**Candidates from crystals that contain sodium with a required Debye temperature**

This search goes through 11 crystals that contain sodium to find one with a Debye temperature of 330.2 K within 20.0 K. The calculations use PBEsol in VASP, one crystal at a time. Earlier calculations provide the mean nearest-neighbour distance for every candidate, as summarised below.

| candidate | structure | mean nearest-neighbour distance (Å) |
|---|---|---|
| Na2Li | Cmcm | 3.354 |
| Na3CaYTe4 | P-43m | 2.995 |
| Na3P | P6_3/mmc | 2.865 |
| Na3CaYSe4 | P-43m | 2.792 |
| NaLi2F3 | Immm | 2.019 |
| NaLi5Br2Cl4 | C2/m | 2.512 |
| NaLiB2C2 | P-6m2 | 1.897 |
| Na2Pt | P6_3/mmc | 2.876 |
| Na2AlIn | F-43m | 3.075 |
| Na4Ag4Te2SeS | I4mm | 2.830 |
| KNaPdH4 | I-4m2 | 1.939 |

In earlier results for crystals that contain sodium, crystals with a larger mean nearest-neighbour distance were mostly found to have a lower Debye temperature. This is taken into account when selecting the next candidate.

For NaLiB2C2, the first crystal calculated, the result is 1137.0 K. The result lies above the target. We therefore move to a larger mean nearest-neighbour distance and calculate Na2Li (3.354 Å), which yields 173.6 K. A straight line through the last two results places the target at a mean nearest-neighbour distance of about 3.117 Å. The closest remaining candidate is Na2AlIn (3.075 Å), which gives 261.3 K. Following a straight line through the last two results, the target should lie near a mean nearest-neighbour distance of 2.856 Å. The closest remaining candidate, Na3P at 2.865 Å, gives 339.1 K. This is the crystal that was looked for, so the search ends here.